The goal is to find the biaxial strain in the (001) plane that brings the in-plane stress of TiSi2C3 (I-4m2) to -4.97 GPa, with a tolerance of 0.80 GPa. Each run is a PBE calculation in CP2K. Keep in mind that runs exist for -2, -1, +1 and +2 % only.

We start at -2 % and get -7.32 GPa. The current value is too low. We know that more stretching needs more tensile stress. That points to +1 % as the next setting, and it gives 3.29 GPa. From a straight line through the last two points, the target should lie near -1.3 %. The closest setting we can use is -1 %, and there the result is -3.53 GPa. No setting reaches the target. The neighbouring settings -2 % and -1 % give results on either side of -4.97 GPa, but neither is within the tolerance. The closest is -1 %, with -3.53 GPa. A straight line between the two results reaches -4.97 GPa at about -1.4 %.